# Search among arsenic-doped crystals that contain selenium for a specified substitution energy

This section searches 9 arsenic-doped crystals that contain selenium for one with a substitution energy of 0.983 eV within 0.060 eV. Each candidate's substitution energy is calculated in turn with PET-MAD-S 1.6, using UPET. The candidates and their change in volume per atom, as obtained in earlier calculations, are tabulated below.

\begin{tabular}{lrrr}
\hline
candidate & crystal structure & defect & change in volume (\%) \\
\hline
PbSe & rock salt & As-doped, cell of 32 atoms & -0.3 \\
Cd3HgSe2S2 & Pmm2 & As-doped, cell of 32 atoms & 0.1 \\
Cu3SbSe4 & I-42m & As-doped, cell of 32 atoms & -1.4 \\
CuRh2Se4 & spinel & As-doped, cell of 28 atoms & -0.3 \\
Cd7HgTe2Se6 & Amm2 & As-doped, cell of 32 atoms & 0.0 \\
GaTlTeSe & Ama2 & As-doped, cell of 32 atoms & -0.5 \\
Na2Ge2Se5 & Cmcm & As-doped, cell of 36 atoms & -0.2 \\
MgSe & rock salt & As-doped, cell of 32 atoms & 0.3 \\
Pb2SeS & Pmmn & As-doped, cell of 32 atoms & -0.3 \\
\hline
\end{tabular}

In earlier work on arsenic-doped crystals that contain selenium, those with a larger change in volume per atom were mostly found to have a higher substitution energy. Candidates are picked with this in mind. A first calculation, for As-doped Na2Ge2Se5, returns 2.240 eV. The result lies above the target. The next choice, As-doped Cu3SbSe4, has a smaller change in volume per atom of −1.4 % and gives 0.258 eV. This is too low, so a crystal with a larger change in volume per atom comes next: As-doped GaTlTeSe, whose change in volume per atom is −0.5 %. It gives 1.528 eV. The search ends without a match. Judging by the results so far and the rule used to guide the search, the sought crystal should have a change in volume per atom between −1.4 % and −0.5 %, yet none of the untried candidates falls within that range. The closest result was that of As-doped GaTlTeSe, at 1.528 eV.